We look for a crystal with a band gap of 2.99 eV, give or take 0.10 eV, among 13 crystals that contain aluminium. The band gap is computed for one candidate after another, with LDA in VASP. Below is the formation energy of each candidate, as found in earlier calculations.

| candidate | formation energy (eV/atom) |
|---|---|
| LaAlO3 (R-3c) | −3.7854 |
| La2AlBiO6 (C2/m) | −3.0737 |
| ScAl5N6 (R3) | −1.7443 |
| Al2CS (P3m1) | −0.5107 |
| AlNi (P2_13) | −0.6803 |
| AlCuAu (half-Heusler) | −0.1259 |
| Al2CoCu (Cmmm) | −0.3088 |
| LaAl2BiO6 (P4/nbm) | −3.1433 |
| YSc2AlN4 (I-4m2) | −1.8709 |
| Mg3Al3Cd (Cm) | 0.0051 |
| Al2InBAs4 (R3m) | −0.0785 |
| LaLuAl2O6 (P4/mmm) | −3.6966 |
| TaAlNiAg (F-43m) | −0.0336 |

For crystals that contain aluminium, earlier calculations suggest that the formation energy and the band gap tend to move in opposite directions: a higher formation energy mostly means a smaller band gap. That guides which candidate to try.

First up is YSc2AlN4, with a band gap of 0.22 eV. Below the target. LaAlO3 has a lower formation energy, −3.7854 eV/atom, and gives 3.90 eV. The linear estimate from the last two results is a formation energy of about −3.3120 eV/atom. We take LaAl2BiO6, at −3.1433 eV/atom the nearest one left, and get 2.99 eV. This is the crystal we were looking for, so the search stops here.